The goal is an ionisation energy of 9.015 eV, within 0.100 eV, among 10 films with (001) faces. We calculate candidates one by one with PBEsol in Quantum ESPRESSO.

Earlier calculations give the mean nearest-neighbour distance for every candidate, as the following table shows.

\begin{tabular}{lrrr}
\hline
candidate & crystal structure & film & mean nearest-neighbour distance (Å) \\
\hline
RbLiF2(001) & C2/c & 3.9 Å & 1.989 \\
BiSeCl(001) & Pnma & 15.0 Å & 2.810 \\
Cd2P3I(001) & C2/c & 11.1 Å & 2.463 \\
SiGeN2O(001) & P2\_1 & 19.3 Å & 1.700 \\
Ca3Mo3S4O8(001) & – & 8 Å, S at the surface & 1.966 \\
Sc2InN3(001) & Immm & 19.2 Å & 2.181 \\
ZrO2(001) & Pnma & 9.7 Å & 2.057 \\
SiO2(001) & P4\_32\_12 & 5.3 Å & 1.568 \\
CO2(001) & P4\_12\_12 & 5.6 Å & 1.308 \\
Cu2S(001) & P4\_32\_12 & 10.4 Å & 2.217 \\
\hline
\end{tabular}

Among films with (001) faces, a larger mean nearest-neighbour distance mostly goes with a lower ionisation energy, according to earlier results. This guides which candidate we try. Our first calculation, for Cd2P3I(001), yields 4.993 eV. Too low, so we pick CO2(001), with a smaller mean nearest-neighbour distance of 1.308 Å, and get 9.024 eV. This is the crystal we look for, and no further candidates are needed.